To find the biaxial strain in the (110) plane that brings the band gap of MgIn4HgS8 (F-43m) to 1.17 eV (tolerance 0.03 eV), we ran a series of r2SCAN calculations in VASP 6.6.1. Within this study, runs can be made at 0, +1.5, +3 and +4.5 % and at no other setting.

Our initial setting of 0 % gives 1.37 eV. +3 % was tried next, because the first run, made at the end of the range of settings, gave a value that was too high and left candidates on one side only. It gave 0.98 eV. Linear estimation from the last two results places the target near +1.5 %, so we ran +1.5 %, which yields 1.18 eV. No further settings were tried, as this value falls within the tolerance. The search thus required three runs.